Among 15 crystals that contain indium, we seek one with a band gap of 0.750 eV within 0.080 eV. The calculations use LDA as implemented in GPAW, one candidate at a time. Structural relaxation preceded these calculations and used PBE. We list the candidates together with their known mean atomic masses.

```
candidate,mean atomic mass (u)
AlInSe3 (R-3c),75.74
Y2In8Co (P4/mmm),105.03
Al2GaInO6 (R3),33.45
GaIn3P4 (P-43m),67.26
InAg (CsCl type),111.34
Ga2In4Sb3As3 (P-4m2),99.06
ScInN2 (P3m1),46.95
Ga3InO6 (R3),42.00
Ga5InSb3As3 (Cm),87.79
GaIn3Sb4 (P-43m),112.65
AlGaIn2As2P2 (P1),67.27
GaInO3 (Pnma),46.51
Ga3InN4 (Amm2),47.50
Ga3In3Sb5As (Cm),103.11
LiInS2 (Pna2_1),46.47
```

The choice of candidates follows a trend in earlier results for crystals that contain indium. There, a higher mean atomic mass mostly comes with a smaller band gap. We start with LiInS2, which gives 1.961 eV. The value lies above the target, so we move to a higher mean atomic mass. Ga5InSb3As3 has 87.79 u and gives 0.000 eV. The last two results define a straight line. It meets the target at a mean atomic mass of roughly 71.99 u. We take AlInSe3 (75.74 u), the nearest candidate left, and obtain 0.000 eV. This falls short of the target. The next candidate has a lower mean atomic mass. We choose Ga3InN4, with 47.50 u, which yields 0.709 eV. The target, 0.750 eV, is thus met by this crystal. In total the search took four runs.